Search among crystals that contain niobium for a chosen maximum zone-centre phonon frequency without LO shift

Among 9 crystals that contain niobium, which has a maximum zone-centre phonon frequency without LO shift of 614.8 cm⁻¹, within 20.0 cm⁻¹? To find out, we calculated the maximum zone-centre phonon frequency without LO shift of one candidate at a time with PBEsol in VASP 6.6.1. The following table gives the known mean atomic mass of each candidate.

| candidate | structure | mean atomic mass (u) |
|---|---|---|
| NbRhPb | half-Heusler | 134 |
| NbAlRhRu | P4mm | 81 |
| HfNbN | P4/nmm | 95 |
| NbWSe4 | Cmmm | 99 |
| CaNbO3 | cubic perovskite | 36 |
| MgNbPt2 | P4/mmm | 127 |
| NbCo4Mo | F-43m | 71 |
| Nb2AsP | P-6m2 | 73 |
| NbPt3 | Cu3Au type | 170 |

In earlier results for crystals that contain niobium, the mean atomic mass and the maximum zone-centre phonon frequency without LO shift mostly move in opposite directions, so that a higher mean atomic mass goes with a lower maximum zone-centre phonon frequency without LO shift. We use this to pick candidates. The search begins with Nb2AsP. Its maximum zone-centre phonon frequency without LO shift is 369.5 cm⁻¹. This is too low, so the next candidate should have a lower mean atomic mass. We chose CaNbO3, with a mean atomic mass of 36 u, which gives 662.6 cm⁻¹. Too high a value calls for a higher mean atomic mass. The next candidate is NbCo4Mo, at 71 u, and it gives 391.5 cm⁻¹. The search did not yield a suitable crystal for the target of 614.8 cm⁻¹. Based on the values obtained and the rule used to choose candidates, such a crystal should have a mean atomic mass between 36 u and 71 u. There is no untried candidate in this range. The nearest value was that of CaNbO3, 662.6 cm⁻¹.